Finding the thickness of a film with (11-20) faces at which HgTe (wurtzite) reaches a target electron affinity

To find the thickness of a film with (11-20) faces that gives HgTe (wurtzite) an electron affinity of 3.98 eV (within 0.04 eV), I ran a series of HSE06 calculations in VASP. Before these calculations, the structures had been relaxed with a different method, PBEsol. Runs can be set up at 4.6, 6.9, 9.2 and 11.5 Å, but not at any setting other than these.

At 4.6 Å the result is 3.28 eV. The first run used a setting at one end of the range, and its value came out too low. That leaves only the settings on one side, so the next run uses 9.2 Å. It gives 3.98 eV. That is within tolerance of the target, so the search stops here.